**Finding the biaxial strain in the (0001) plane at which SiC (P3m1) reaches a wanted strain normal to the plane**

I want the biaxial strain in the (0001) plane at which SiC (P3m1) has a strain normal to the plane of −0.36 %, to within 0.04 %. To find it, I run PBEsol calculations in GPAW. Runs are only possible at -1.6, -0.8, +0.8 and +1.6 %.

At −0.8 % I obtain 0.18 %. +1.6 % is the next setting I try, because the value is too high and a crystal that is stretched in a plane usually gets thinner across it. It yields −0.35 %. This is within the tolerance, so the search ends here after two runs.